Using PBEsol in Quantum ESPRESSO, we determine the thickness of a hydrogen-capped film with (0001) faces at which Si (P6_3/mmc) attains an ionisation energy of 4.47 eV, to within 0.01 eV. We compute this quantity only at 6.3, 9.5, 12.6 and 15.8 Å.

A first calculation at 9.5 Å gives 4.58 eV. The value exceeds the target. Since one run does not reveal the direction, we calculate a second point at 6.3 Å and obtain 4.72 eV. Since the step points in the wrong direction, we reverse and calculate at 12.6 Å, which gives 4.51 eV. The last step goes the right way but not far enough, so we continue to 15.8 Å, which gives 4.47 eV. The result meets the tolerance, and no further runs are needed.